The aim here is to find the share of Ge replaced by Si at which Ge (diamond) has a lattice parameter a of 5.688 Å, give or take 0.010 Å. Each run uses PET-MAD-S 1.6 in UPET. Runs can be done only at 0, 37.5, 50, 87.5 and 100 %, and at no other settings.

The first run, at 87.5 %, gives 5.470 Å. This is too low, and the right direction is not yet known. At 100 %, the second run gives 5.445 Å.

That moved away from the target. Turning to the other side, the run at 50 % gives 5.554 Å. Since the last step helped but fell short, we continue to 0 %. The result is 5.688 Å. That falls within tolerance, which finishes the search in four runs.